We want to know at which pressure the mean nearest-neighbour distance of ZrRu (CsCl type) comes to 2.796 Å, give or take 0.002 Å. The calculations were done with PBEsol in GPAW. I should say that runs are possible at 0, 2, 4 and 8 GPa and at nothing in between.

Starting at 2 GPa, the result was 2.787 Å. The value so far is too low. Since pressure usually brings the atoms closer together, the next setting belongs on the side that corrects this, so I tried 0 GPa, which gives 2.796 Å. This result is close enough to 2.796 Å, so no further runs are needed. The search took two runs in total.